Finding the strain along [0001] under uniaxial stress that gives Ta3Nb5N8 (P3m1) the desired density

The search described below seeks the strain along [0001] under uniaxial stress at which Ta3Nb5N8 (P3m1) has a density of 10.802 g/cm³, within 0.005 g/cm³, with every run done with PBEsol in VASP. Runs are available at 0, +0.5, +1 and +1.5 % and at no other settings, which means the setting in question can only be one of these.

The initial run is made at 0 % and gives 10.910 g/cm³. It is known that stretching a crystal usually lowers its density. With the current value too high, this pointed the search toward +0.5 %, and the run there gave 10.875 g/cm³.

A linear estimate from the last two results places the target near +1.54 %. The closest setting available is +1.5 %, where the value is 10.805 g/cm³. That is close enough to 10.802 g/cm³ to fall within the tolerance, and no further runs were needed.